The question addressed here is which biaxial strain in its plane gives PtS2 (single layer) an electron affinity of 4.63 eV, to within 0.01 eV. Runs are carried out with PBE in VASP 6.6.1. Runs may be carried out at 0, +1.2, +2.4 and +4.8 %, and at no other settings.

The first run, at +2.4 %, gives 4.69 eV.

Too high so far. A second run, needed to establish the direction, is made at 0 % and returns 4.56 eV.

A straight line through the last two runs reaches the target at about +1.3 %. The nearest available setting is +1.2 %, which gives 4.63 eV.

The target is reached to within tolerance, and the search ends.